**Progress on screening crystals that contain oxygen by refractive index at 589 nm with excitons**

The aim here is to find, among 12 crystals that contain oxygen, one with a refractive index at 589 nm with excitons of 1.882 to within 0.040. Each candidate gets its own HSE06+BSE calculation in VASP 6.6.1, one after the other. All geometries come from an earlier relaxation with HSE06. Below is the mean atomic mass for every candidate, known before the search starts.

```
candidate           mean atomic mass (u)
KGaO2 (R-3m)                       35.20
LiNbO3 (R3c)                       29.57
SrHfO3 (R-3c)                      62.82
LuAl2BiO6 (P4/mmm)                 53.39
Ba2SnO4 (I4/mmm)                   65.34
SiO2 (P6_222)                      20.03
LiTaNbAgO6 (R3)                    48.47
ZrTiO4 (Pmma)                      33.85
ZrSiO4 (F-43m)                     30.55
ZnSiO3 (R-3)                       28.29
LaLuAl2O6 (P-3m1)                  46.38
NbAlPb2O6 (Fm-3m)                  63.03
```

In earlier results for crystals that contain oxygen, those with a higher mean atomic mass have tended to show a higher refractive index at 589 nm with excitons, and we use that to choose the next candidate. First up is SrHfO3, with a refractive index at 589 nm with excitons of 2.062. To bring the value down to the target, we chose a crystal with a lower mean atomic mass, namely LuAl2BiO6 at 53.39 u. The result is 2.514. The result for LuAl2BiO6 moved away from the target, against the rule of thumb, so the mean atomic mass is not all that matters. We carry on with the search. To bring the value down to the target, we chose a crystal with a lower mean atomic mass, namely ZnSiO3 at 28.29 u. The result is 1.877. That matches the target of 1.882, so this crystal is our answer and the search is done.